## Locating a crystal with a given shear modulus among crystals of two elements

Which of 10 crystals of two elements has a shear modulus of 81.18 GPa, within 3.00 GPa? This is found by calculations with PW91 in SIESTA, one candidate at a time. Earlier work provides volume per atom for each candidate, as listed in the following table.

| candidate | volume per atom (Å³) |
|---|---|
| Nb3Si (Pm-3n) | 16.806 |
| VH2 (fluorite) | 6.205 |
| Mg3P2 (P-3m1) | 20.106 |
| RuSi (P2_13) | 13.462 |
| MgTe (zinc blende) | 34.878 |
| OsSi (P2_13) | 13.891 |
| SiSn (zinc blende) | 28.346 |
| CdO (zinc blende) | 17.005 |
| SnO (rock salt) | 16.987 |
| Si3Ge5 (P-43m) | 22.805 |

The choice is guided by earlier results for crystals of two elements. In these, a larger volume per atom mostly went with a lower shear modulus.

The first choice is MgTe, with a result of 13.00 GPa. This is too low. So a crystal with a smaller volume per atom is taken next: CdO, with 17.005 Å³. It gives 19.95 GPa. Too low a value is found. Next comes RuSi, whose volume per atom is smaller, at 13.462 Å³. The result is 103.24 GPa. By a linear estimate, a volume per atom of about 14.400 Å³ is needed. The closest remaining candidate is OsSi (13.891 Å³). The result is 81.29 GPa. This crystal meets the requirement. The search is finished after four runs.